This section locates the biaxial strain in the (001) plane at which the calculated in-plane stress of Si (diamond) equals 1.524 GPa, within 0.200 GPa. All runs use LDA in SIESTA. The accessible settings are restricted to -1, -0.5, +0.5 and +1 %.

At -1 %, the initial calculation yields -1.728 GPa. The value obtained so far is too low. It is known that more stretching needs more tensile stress, so the search moves to +0.5 % and obtains 0.827 GPa. A straight line through the last two runs reaches the target at about +0.91 %. The nearest available setting, +1 %, gives 1.630 GPa. The search is complete after three runs, since this value matches the target within the tolerance.

Below, the runs appear in the order in which they were made.

\begin{tabular}{lr}
\hline
strain (\%) & in-plane stress (GPa) \\
\hline
-1 & -1.728 \\
0.5 & 0.827 \\
1 & 1.630 \\
\hline
\end{tabular}